Among 11 crystals that contain sulfur, the aim is to find one with a cohesive energy of 1.703 eV/atom, within 0.040 eV/atom, by calculating the cohesive energy with Hartree-Fock in VASP for one candidate after another. All structures had first been relaxed with HSE06. Listed below is the mean atomic mass of every candidate, which is known in advance.

\begin{tabular}{lrr}
\hline
candidate & structure & mean atomic mass (u) \\
\hline
AgBS2 & I-42d & 45.70 \\
AlAuS2 & P3m1 & 72.02 \\
MgGeS3 & R-3 & 38.62 \\
LiBS2 & I-42d & 20.47 \\
CdS & zinc blende & 72.23 \\
AgCSN & R3m & 41.49 \\
PbS & rock salt & 119.63 \\
MgS & wurtzite & 28.18 \\
AlCdAsS & R3m & 61.59 \\
MgCdS2 & P-4m2 & 50.21 \\
MgCdS2 & P3m1 & 50.21 \\
\hline
\end{tabular}

Earlier results for crystals that contain sulfur show that those with a higher mean atomic mass mostly have a lower cohesive energy, which guides the choice among these candidates.

To begin with, AlCdAsS is calculated and yields 2.070 eV/atom. Too high a result calls for a higher mean atomic mass, and CdS, with 72.23 u, gives 1.776 eV/atom. With the result above the target, PbS is chosen for its higher mean atomic mass of 119.63 u. It gives 1.730 eV/atom. Since this is within the tolerance of the target value, this crystal is the one that was looked for, found after three runs.